# ZrHf2TiO8 (P-42m) and biaxial strain in the (001) plane: a step-by-step search for a wanted minimum direct gap

Here we search for the biaxial strain in the (001) plane that brings the minimum direct gap of ZrHf2TiO8 (P-42m) to 3.98 eV, to within 0.01 eV. Each trial is a calculation with r2SCAN in Quantum ESPRESSO 7.5. Only -2.4, -1.2, 0, +1.2 and +2.4 % are available as settings for the runs, and any answer must be chosen from among them.

At +2.4 %, the starting point of the search, the result is 3.92 eV. Since the first run sat at the edge of the available settings and its value was too low, all remaining candidates lie on one side. Of these, 0 % comes next, and it gives 3.98 eV. We have found the setting we were looking for: 0 % gives 3.98 eV, which meets the target of 3.98 eV after two runs.